Searching crystals that contain palladium for a crystal with a wanted density of states near the Fermi level

This search covers 9 crystals that contain palladium and targets a density of states near the Fermi level of 0.258 states/eV per atom within 0.040 states/eV per atom. The density of states near the Fermi level is calculated for each candidate in turn, with LDA in SIESTA.

We start from the mean nearest-neighbour distance of the candidates, as found in earlier calculations.

| candidate | structure | mean nearest-neighbour distance (Å) |
|---|---|---|
| Pd2PtIrSi4 | Pm | 2.400 |
| AuPd3 | Cmmm | 2.751 |
| NiCuPdSn | Pmmm | 2.626 |
| NiPdGe | P6_3/mmc | 2.467 |
| Sr2MgPdO4 | P4/mmm | 2.065 |
| LiPd2Sn | Heusler | 2.690 |
| TaPd | P4/mmm | 2.755 |
| NiPdSiGe | Pm | 2.356 |
| PdRu | P-3m1 | 2.636 |

Since earlier results for crystals that contain palladium mostly pair a larger mean nearest-neighbour distance with a higher density of states near the Fermi level, we choose candidates accordingly.

1. The first result, for TaPd, is 0.708 states/eV per atom.
2. The result is above the target. Next is NiPdGe, with a smaller mean nearest-neighbour distance of 2.467 Å, giving 0.589 states/eV per atom.
3. To bring the value down, the search moves to a smaller mean nearest-neighbour distance and takes NiPdSiGe (2.356 Å), which gives 0.257 states/eV per atom.

With this result the crystal meets the target of 0.258 states/eV per atom, and we stop after three runs.